**Finding the pressure that gives SrHfAl2O6 (R32) a chosen volume per atom**

This section records a search for the pressure at which the volume per atom of SrHfAl2O6 (R32) equals 10.001 Å³ to within 0.010 Å³. All runs used PBEsol in Quantum ESPRESSO 7.5. Calculations are possible at 0, 1.5, 3 and 4.5 GPa only, and at no other setting.

The first run, at 0 GPa, gives 10.155 Å³.

The current value is too high. From physics, pressure lowers the volume per atom. The next setting is therefore 3 GPa, and there the value is 9.998 Å³. That result lies close enough to the target of 10.001 Å³, and the search stops after two runs.